The task is to find, among 11 crystals of the CsCl type, a crystal with a volume per atom of 19.45 Å³, within 0.60 Å³. The volume per atom is computed for one candidate after another, using r2SCAN in the unnamed code.

The mean atomic mass of each candidate is already known. It is listed below.

| candidate | mean atomic mass (u) |
|---|---|
| ZrB | 51.02 |
| NaF | 20.99 |
| ZnS | 48.72 |
| LiF | 12.97 |
| KF | 29.05 |
| NiO | 37.35 |
| LaTl | 171.64 |
| SbP | 76.37 |
| PbS | 119.63 |
| TiAu | 122.42 |
| InSe | 96.90 |

Earlier results give us a guide for crystals of the CsCl type. The mean atomic mass and the volume per atom mostly rise together in them. So a higher mean atomic mass points to a larger volume per atom.

The first candidate is PbS. Its volume per atom comes out as 24.09 Å³. The last result lies above the target. We pick SbP, since its mean atomic mass of 76.37 u is lower. Its result is 20.46 Å³. The linear estimate gives a mean atomic mass of 64.33 u. The best match left is ZrB, at 51.02 u. The calculation gives 13.87 Å³. Consider the range that the search rule and the earlier results allow. The wanted mean atomic mass lies between 51.02 u and 76.37 u. We check the untried candidates against this range. None of them falls inside it. The best result remains 20.46 Å³, obtained for SbP.